Screening crystals of space group C2/m that contain gold for a target density

Among 12 crystals of space group C2/m that contain gold, the aim is to find a crystal with a density of 2.9 g/cm³, within 0.6 g/cm³. Each candidate is calculated in turn, using PBE in VASP. The table below gives the mean atomic mass of each candidate, which is available before the search begins.

| candidate | mean atomic mass (u) |
|---|---|
| Ca6MgAu | 57.7 |
| AgAu3S2 | 127.1 |
| AgAu5 | 182.1 |
| Cu5AuSn6 | 102.2 |
| AlAuS2 | 72.0 |
| MgAu2SnSe4 | 106.6 |
| In2AuSn2 | 132.8 |
| Cu3Au4PdSn4 | 130.0 |
| Au | 197.0 |
| In3Au5O4 | 116.1 |
| NaAu7O4 | 122.1 |
| Ca6AlAu | 58.1 |

In earlier results for crystals of space group C2/m that contain gold, crystals whose mean atomic mass is higher mostly have a density that is higher, which serves as a guide for the selection.

The search starts with Au, and the calculation gives 18.0 g/cm³. Since the result lies above the target, a crystal with a lower mean atomic mass is taken next: Ca6AlAu, at 58.1 u, which gives 2.9 g/cm³. This crystal is therefore the one the search was looking for, and the search ends after two runs.